**Search over the pressure for a target lattice parameter a of CoMo2 (fluorite)**

The aim is a lattice parameter a of 5.6433 Å for CoMo2 (fluorite), within 0.0060 Å. The pressure required is searched for with PBEsol in GPAW 26.7.0. No settings other than 0, 4, 8 and 16 GPa were considered in the runs.

Starting at 0 GPa, a value of 5.6714 Å is obtained. The result is too high, and pressure usually shortens the lattice parameters. The next setting is therefore 4 GPa, for which 5.6394 Å is obtained. This result lies within the tolerance, so no further runs are made. For exactly 5.6433 Å, interpolation between the runs suggests a setting of about 3.51 GPa.